**Exercise: screening crystals that contain barium for a chosen formation energy**

Using PBEsol in the unnamed code, I calculate the formation energy of 13 crystals that contain barium one by one until one comes to −1.410 eV/atom, within 0.100 eV/atom.

Earlier calculations give the volume per atom for each candidate, as listed here.

| candidate | volume per atom (Å³) |
|---|---|
| BaSrCu2S2F2 (P4mm) | 17.2 |
| Ba2HfTiO6 (Pmm2) | 13.6 |
| Ba2SrFe3O9 (P-3m1) | 11.4 |
| BaMgSi (P4/nmm) | 27.2 |
| BaSr3Nb2Al2O12 (I4mm) | 12.1 |
| BaNbSb2 (I4/mmm) | 28.9 |
| Ba2MnCu2Se2O2 (I4/mmm) | 17.9 |
| Ba2CaTi3O9 (P4/mmm) | 12.1 |
| Ba2ZrSnO6 (P4/mmm) | 14.3 |
| BaNa4SrCd2Sb4 (Pm) | 29.6 |
| BaZrFe2O6 (P4/mmm) | 10.5 |
| Ba2Mn2Sb2O (P6_3/mmc) | 26.2 |
| BaLa2HfO6 (P4/mmm) | 16.8 |

I choose the candidates using a trend from earlier results: among crystals that contain barium, the formation energy is mostly higher where the volume per atom is larger. I start with BaNa4SrCd2Sb4. The calculation gives −0.618 eV/atom. Since the value is too high, I move to Ba2Mn2Sb2O, whose volume per atom is smaller at 26.2 Å³. The result is −0.940 eV/atom. I need a lower value, so I go to a crystal with a smaller volume per atom. For Ba2MnCu2Se2O2, with 17.9 Å³, I get −1.429 eV/atom. It matches the target of −1.410 eV/atom within the tolerance, so this is the crystal I was looking for.